There are 11 crystals of two elements to choose from, and the goal is a longitudinal speed of sound of 8.04 km/s within 0.10 km/s. Candidates are calculated in turn with PBEsol in GPAW. The mean nearest-neighbour distance of each candidate is already known from earlier calculations:

```
candidate,mean nearest-neighbour distance (Å)
Mn3Ge (Pm-3n),2.31
Si7Sn (Amm2),2.38
ZrN (rock salt),2.27
YNi3 (Cu3Au type),2.68
Al2Ru (antifluorite),2.52
LaSn3 (Cu3Au type),3.35
BaPb2 (CdI2 type),3.22
AgMo3 (Cu3Au type),2.79
HfB2 (P6/mmm),2.04
VRu (CsCl type),2.58
HfRu (CsCl type),2.78
```

Among crystals of two elements, a larger mean nearest-neighbour distance has mostly gone with a lower longitudinal speed of sound in earlier results, so the next candidate is chosen accordingly.

The first candidate is AgMo3, with a longitudinal speed of sound of 5.93 km/s. Too low. The next candidate is ZrN, whose mean nearest-neighbour distance is smaller at 2.27 Å, and it gives 8.08 km/s. The value is acceptably close to 8.04 km/s, which makes this crystal the answer.